The question was at which strain along [0001] under uniaxial stress the Fermi velocity of PtSe2 (CdI2 type) reached 4.862 ×10⁵ m/s, within 0.020 ×10⁵ m/s. I answered it with calculations using PBE+D3(BJ) in VASP. I was limited to runs at -2, -1, 0, +1 and +2 %, so no intermediate settings were tried.

The first run, at 0 %, gave 4.748 ×10⁵ m/s.
Too low, and one point was not enough to know the direction. A second run at -2 % gave 4.947 ×10⁵ m/s.
Drawing a straight line through the last two results put the target at roughly -1.1 %, so I ran the closest available setting, -1 %. It gave 4.852 ×10⁵ m/s.
The result was within the tolerance, which ended the search after three runs.